We search among 8 titanium vacancies for one with a defect formation energy of 14.58 eV. A difference of 0.40 eV is allowed. Each candidate is calculated in turn with SevenNet-l3i5+D3(BJ) in SevenNet 0.13.0. Earlier calculations give the outward shift of the neighbours of each candidate. The table below lists them.

| candidate | crystal structure | defect | mean outward shift of neighbours (Å) |
|---|---|---|---|
| Ba4Ti2PtO10 | Cmce | Ti vacancy, cell of 33 atoms | 0.16 |
| TiO2 | P4_2/mnm | Ti vacancy, cell of 23 atoms | 0.10 |
| Ti2Si3C5 | R3m | Ti vacancy (site 1 of 2), cell of 39 atoms | 0.05 |
| TiSn2Se5S | P3m1 | Ti vacancy, cell of 35 atoms | -0.06 |
| Hf4TiSe10 | P-3m1 | Ti vacancy, cell of 59 atoms | 0.02 |
| BaSrTi2O6 | R3m | Ti vacancy (site 1 of 2), cell of 29 atoms | 0.17 |
| MgTiO3 | R-3 | Ti vacancy, cell of 39 atoms | 0.22 |
| SrTiO3 | cubic perovskite | Ti vacancy, cell of 39 atoms | 0.07 |

Among titanium vacancies, a larger outward shift of the neighbours mostly goes with a higher defect formation energy. Earlier results show this. It guides our choice. First we calculate the Ti vacancy in TiO2. Its defect formation energy is 5.55 eV. This is too low. So we pick a crystal with a larger outward shift of the neighbours: the Ti vacancy in MgTiO3, with 0.22 Å. It gives 15.00 eV. The result is too high. A crystal with a smaller outward shift of the neighbours should help. We choose the Ti vacancy in BaSrTi2O6, at 0.17 Å, and get 14.23 eV. With this crystal the search is complete.